Which of these 9 crystals of space group P4/mmm has a density of 3.6 g/cm³, within 0.2 g/cm³? To answer that, the candidates were calculated one at a time with SevenNet-0 in SevenNet 0.13.0. The mean atomic mass of every candidate was known beforehand. Here it is:

```
candidate  mean atomic mass (u)
TiPbSO2                    63.8
Ca2NbBiO6                  47.8
ScAl2GaP4                  36.6
Au4BrCl3                  121.8
Cd2SeS                     84.0
HfTaN2                     96.9
GaCuSe2                    72.8
Ba2LiInO4                  57.6
TiCdSO2                    44.9
```

Earlier results for crystals of space group P4/mmm show that those with a higher mean atomic mass mostly have a higher density. That gives a sensible way to choose which candidate to try. The first candidate is Au4BrCl3, and its density comes out at 10.0 g/cm³. The value is too high. Going to a lower mean atomic mass leads to TiPbSO2 at 63.8 u, which gives 6.9 g/cm³. The result is above the target. I therefore moved to a crystal with a lower mean atomic mass, namely TiCdSO2 (44.9 u), which gives 5.1 g/cm³. That is too high, so the next candidate should have a lower mean atomic mass: ScAl2GaP4, with a mean atomic mass of 36.6 u. It gives 3.5 g/cm³. This is close enough to the target of 3.6 g/cm³, so the search ends here, after four runs.